**Finding the biaxial strain in the (0001) plane that gives Y2Sc5N7 (R-3m) a chosen density**

We ask at which biaxial strain in the (0001) plane the density of Y2Sc5N7 (R-3m) reaches 4.627 g/cm³, within 0.010 g/cm³, and answer with PET-MAD-S 1.6 calculations in UPET. Runs are available at 0, +1, +2 and +3 % and at no other setting, so the answer must be one of these.

A first calculation at 0 % gives 4.859 g/cm³. So far the result is too high. We know that stretching a crystal usually lowers its density. This points us to +2 %, and the run there gives 4.706 g/cm³. A linear estimate from the last two runs points to about +3.0 %. We run at +3 %, the closest setting we have, and get 4.633 g/cm³. That value lies close enough to the target, 4.627 g/cm³, and we stop after three runs.